### Finding the biaxial strain in the (001) plane that gives Rb6AlGaO6 (Cm) a chosen density

We want to find the biaxial strain in the (001) plane at which Rb6AlGaO6 (Cm) has a density of 4.031 g/cm³, give or take 0.006 g/cm³. To find it, we run PBE calculations in VASP. The available settings are limited to -3.6, -2.4, -1.2 and 0 %.

At -2.4 %, the first calculation yields 4.114 g/cm³. Our current value is too high, and stretching a crystal usually lowers its density. The search therefore moves to 0 %, which gives 4.032 g/cm³. This lies within the tolerance around the target of 4.031 g/cm³, and the search stops after two runs.